On the pressure required for a prescribed volume per atom of ScInN2 (P4/mmm)

The aim is to identify the pressure for which ScInN2 (P4/mmm) exhibits a volume per atom of 11.6 Å³ within 0.1 Å³. The calculations employ PET-OMat-S as implemented in UPET. Calculations could be carried out only at 0, 3, 6 and 12 GPa.

The search starts at 0 GPa and returns 12.3 Å³.

The current value is too high. As pressure lowers the volume per atom, the appropriate next setting is 6 GPa, for which the calculation returned 11.9 Å³.

A straight line through the last two runs reaches the target at approximately 10.5 GPa. The nearest available setting, 12 GPa, gives 11.6 Å³.

The result agrees with the target of 11.6 Å³ within the tolerance, which concludes the search.